The question is which share of Cl replaced by Br brings the density of MgZnCl4 (C2/m) to 3.727 g/cm³, within 0.070 g/cm³. Calculations with LDA in SIESTA answer it. The set of possible settings is limited to 0, 37.5, 75 and 100 %.

The search starts at 100 %. The result is 4.605 g/cm³. The first setting lay at the edge of the range. The resulting value was too high. The search could only continue in one direction. It continued with 75 %. The value there is 4.250 g/cm³. A straight line through the last two results points to roughly 38 %. The next run uses 37.5 %, the nearest setting. It yields 3.718 g/cm³. The value falls inside the tolerance. The search took three runs in all.